The question to be answered is at which biaxial strain in the (0001) plane the density of WMoSe2S2 (P3m1) reaches 7.60 g/cm³, within 0.02 g/cm³. It is answered by calculations with PET-OMat-S+D3(BJ) in UPET. Only a limited set of settings is available for the calculations, namely -3.6, -2.4, -1.2 and 0 %.

At -2.4 %, the calculation yields 7.74 g/cm³.
The next setting is fixed by the observation that stretching a crystal usually lowers its density. As the present value is too high, the run is made at -1.2 %. It gives 7.60 g/cm³.
This is within the tolerance, and the search is ended.